### Finding the share of Ga replaced by Al that gives GaP (wurtzite) the wanted density

The task here is to find the share of Ga replaced by Al at which GaP (wurtzite) has a density of 2.36 g/cm³, allowing 0.09 g/cm³ either way. The calculations use PBE in the unnamed plane-wave code. For this question, I am limited to 0, 16.7, 66.7, 83.3 and 100 %.

A run at 66.7 % comes first, and it yields 2.87 g/cm³. The value is too high. With only one run I cannot tell in which direction to move, so I try 100 % next and obtain 2.30 g/cm³. That is close enough to the target of 2.36 g/cm³, and I stop after two runs.